Our question concerns SiC (zinc blende): for which pressure is its volume per atom equal to 10.121 Å³, within a tolerance of 0.040 Å³? We answer it by calculation, using Quantum ESPRESSO 7.5 with PBEsol. Only the settings 0, 5, 10 and 20 GPa are available for the calculations.

We begin at 0 GPa and obtain 10.336 Å³. The value so far is too high. We know that pressure lowers the volume per atom, so the next setting to try is 5 GPa. It gives 10.115 Å³. This is within the tolerance of the target, so the search ends here after two runs. Interpolating between the calculated points, we expect exactly 10.121 Å³ at about 4.86 GPa.